The aim is to find the biaxial strain in the (110) plane at which the density of BAs (zinc blende) reaches 4.99 g/cm³, to within 0.02 g/cm³. The density is calculated with PBEsol in Quantum ESPRESSO 7.5. Calculations are available only at the following settings: -1.2, 0, +1.2 and +2.4 %.

The search begins at 0 %, which gives 5.21 g/cm³.

The next run uses +1.2 % and gives 5.11 g/cm³. This choice follows from the value so far being too high, since stretching a crystal usually lowers its density.

A straight line through the last two runs reaches the target at about +2.6 %. The nearest available setting is +2.4 %, which gives 5.00 g/cm³.

The result agrees with the target of 4.99 g/cm³ within the tolerance, so the search stops here.